**Tuning the mean nearest-neighbour distance of Al2SeS (P-6m2) by varying the biaxial strain in the (0001) plane**

To find the biaxial strain in the (0001) plane at which Al2SeS (P-6m2) has a mean nearest-neighbour distance of 2.3931 Å (within 0.0020 Å), I ran PBE+D3(BJ) calculations in VASP 6.6.1. Only -1.6, -0.8, 0, +0.8 and +1.6 % are available as settings for the runs.

A first calculation at 0 % returns 2.3818 Å. So far the value is too low. The next setting follows from the fact that stretching a crystal usually moves its atoms apart, which points to +1.6 %. Its result is 2.3984 Å.

A straight line through the last two runs reaches the target at about +1.09 %. The nearest available setting is +0.8 %, which gives 2.3900 Å. The target of 2.3931 Å lies between the results for the neighbouring settings +0.8 % and +1.6 %, but neither is within the tolerance. The closer one is +0.8 %, at 2.3900 Å. A straight line between the two results reaches the target at about +1.10 %.